Searching sheets that contain sulfur for a target electron affinity

We search 10 sheets that contain sulfur for an electron affinity of 5.634 eV within 0.060 eV, running rev-vdW-DF2 in VASP for one candidate after another.

For each candidate, the band gap is already known from previous calculations:

\begin{tabular}{lrr}
\hline
candidate & form & band gap (eV) \\
\hline
Ge2Sb2S5 & 2 layers & 0.5 \\
WSeS & single layer & 1.8 \\
HfTiSe2S2 & single layer & 0.0 \\
CoSbS3 & 2 layers & 0.2 \\
Hf4Se3S5 & 2 layers & 0.7 \\
HfSn2S6 & single layer & 0.9 \\
GaS & parallel, S over S & 2.2 \\
BiSbS2I2 & 2 layers & 1.5 \\
PdPtS4 & 2 layers & 0.3 \\
SnSO4 & 2 layers & 3.9 \\
\hline
\end{tabular}

In earlier results for sheets that contain sulfur, the electron affinity is mostly smaller where the band gap is larger. The search relies on this within these crystals. We start with WSeS. Its electron affinity comes out as 3.803 eV. The value falls short. CoSbS3, with a smaller band gap of 0.2 eV, is tried next and gives 5.202 eV. Too low. The next candidate, HfTiSe2S2, has a smaller band gap of 0.0 eV and gives 5.602 eV. The search therefore ends here, with this crystal as the one sought.